Problem: at which biaxial strain in the (10-10) plane does the volume per atom of AlAgO2 (R-3m) reach 11.04 Å³, within 0.02 Å³? I answer this with r2SCAN+D4 calculations in the unnamed code. The settings available to me are 0, +0.8, +1.6 and +2.4 %, and nothing in between.

I start at +2.4 %, which gives 11.31 Å³. So far the value is too high. From physics, stretching a crystal usually gives it more volume. I therefore continue with +1.6 %, and the result is 11.17 Å³. From the last two points, a straight line gives roughly +0.86 %. The closest setting I can use is +0.8 %, and it gives 11.04 Å³. I am now within the tolerance of the target and stop after three runs.